The task was to find which of 10 films that contain germanium has a work function of 4.319 eV, within 0.020 eV. The work function was calculated for one candidate at a time with PBEsol in GPAW.

Previously calculated mean nearest-neighbour distances of the candidates are listed below.

```
candidate        crystal structure                     film  mean nearest-neighbour distance (Å)
Ti3Mo2Ge10(001)                  –  11 Å, Mo at the surface                               2.5793
NiPdSiGe(010)               P2_1/m                    6.9 Å                               2.3015
VMo2Si5Ge(010)                  Cm                    4.5 Å                               2.4918
NiRuGe2(001)                  P2_1                    9.5 Å                               2.3847
SiGePbC(11-20)                P3m1                    5.7 Å                               2.0725
Zr2SiGe(100)                Pmn2_1                    7.6 Å                               2.5819
Fe3Ge(111)              Cu3Au type                    8.3 Å                               2.4968
GeSb(001)                rock salt                    5.7 Å                               2.7095
TiGeSb(100)                 P4/nmm                    5.5 Å                               2.7120
FeGe(001)                    P2_13                    6.9 Å                               2.3634
```

For films that contain germanium, earlier results indicated that the work function was mostly smaller where the mean nearest-neighbour distance was larger. The search made use of this.

The first candidate was GeSb(001), with a work function of 4.567 eV.

With the result too high, the search moved to a larger mean nearest-neighbour distance: TiGeSb(100) (2.7120 Å), which gave 4.333 eV.

This crystal satisfied the criterion, and the search was closed.